At which pressure does the lattice parameter c of SnSeS (P3m1) reach 5.7217 Å, within 0.0090 Å? I answer this with LDA calculations in GPAW. Runs were possible only at 0, 0.5, 1 and 1.5 GPa, so the answer is limited to these settings.

My first run is at 0 GPa and yields 5.7972 Å. The last result was too high. Since pressure usually shortens the lattice parameters, the target lies toward 1 GPa, and that run gave 5.6689 Å. Drawing a straight line through the last two results, I expect the target at about 0.59 GPa. At 0.5 GPa, the nearest setting, I get 5.7265 Å. It meets the target of 5.7217 Å within the tolerance, so I made no further runs.